**Finding the biaxial strain in the (001) plane at which CdAg2 (I4/mmm) reaches a target volume per atom**

We wanted to find the biaxial strain in the (001) plane at which the volume per atom of CdAg2 (I4/mmm) came to 17.803 Å³, within 0.020 Å³, and answered this with vdW-DF-cx calculations in SIESTA. Calculations were limited to the settings -1.5, -0.75, 0, +0.75 and +1.5 %.

The first run, at 0 %, gave 17.897 Å³.

Given a value that was too high, and given that stretching a crystal usually gives it more volume, the search moved to -0.75 %. The calculation returned 17.801 Å³. The value was within the tolerance of the target, which ended the search.